Which of 8 crystals that contain chromium has a maximum zone-centre phonon frequency without LO shift of 256.3 cm⁻¹, within 20.0 cm⁻¹? To find out, the maximum zone-centre phonon frequency without LO shift is calculated with rVV10 in the unnamed plane-wave code, one candidate at a time.

Earlier calculations already provide the volume per atom of each candidate, listed in the table below.

\begin{tabular}{lr}
\hline
candidate & volume per atom (Å³) \\
\hline
CrS2 (P-3m1) & 17.689 \\
CrMo3Se4S4 (P3m1) & 19.468 \\
CrPtS4 (P2/m) & 18.370 \\
CrO2 (R3m) & 9.774 \\
Cr2SiGeSe6 (R3) & 22.896 \\
CrBr2 (C2/m) & 27.123 \\
CrCl3 (R-3) & 22.187 \\
CrBN2 (P-6m2) & 13.157 \\
\hline
\end{tabular}

Earlier results for crystals that contain chromium offer a useful guide: among them, a larger volume per atom mostly goes with a lower maximum zone-centre phonon frequency without LO shift. That pattern shapes the choice of which candidate to try.

First in line is CrO2, with a calculated maximum zone-centre phonon frequency without LO shift of 758.6 cm⁻¹.

Being too high, the result points towards a larger volume per atom, so CrMo3Se4S4 is tried next. Its volume per atom is 19.468 Å³, and it yields 435.2 cm⁻¹.

Drawing a straight line through the two latest results suggests a volume per atom of roughly 24.831 Å³. The nearest remaining candidate is Cr2SiGeSe6, at 22.896 Å³, which yields 428.8 cm⁻¹.

Since the value is above the target, the search moves to a crystal with a larger volume per atom, namely CrBr2 (27.123 Å³), which gives 256.1 cm⁻¹.

The result sits close enough to the target to settle the matter, and the search ends with this crystal after four runs.